The task is to find the pressure at which the shortest interatomic distance of SnS2 (CdI2 type) reaches 2.472 Å, within 0.007 Å. We answer it with PBEsol calculations in the unnamed code. Here the available settings are -2, -1, 0, 0.3, 0.7, 1.5, 1.8, 3, 18, 30, 45, 50 and 60 GPa, and results exist for no others.

We begin at 30 GPa and obtain 2.453 Å. We know that pressure usually brings the atoms closer together. With the value so far too low, this tells us to continue with 0.7 GPa, and that run yields 2.557 Å.

The target falls between what 0.7 GPa and 30 GPa gave, so 3 GPa comes next and gives 2.544 Å. A straight line through the last two runs reaches the target at about 15.74 GPa. The nearest available setting is 18 GPa, which gives 2.487 Å. Since no further setting lies between 18 GPa and 30 GPa, and neither of their results is within the tolerance of the target, no setting satisfies the condition. The closest is 18 GPa, which gives 2.487 Å. Linear interpolation between the two results suggests that 2.472 Å would be met at about 23.29 GPa.